**Finding the strain along [001] under uniaxial stress that gives FeRh2S4 (C2/m) its wanted maximum atomic spin moment**

The task: find the strain along [001] under uniaxial stress that gives FeRh2S4 (C2/m) a maximum atomic spin moment of 0.98 μB, within 0.01 μB. We use PBEsol in VASP. The available runs use -1, 0, +1 and +2 %, and nothing lies in between.

At 0 %, the first calculation yields 1.03 μB.

Too high, and with only one run we cannot yet choose a direction. At -1 %, the second run yields 0.99 μB. That is close enough to the target of 0.98 μB, and the search ends here.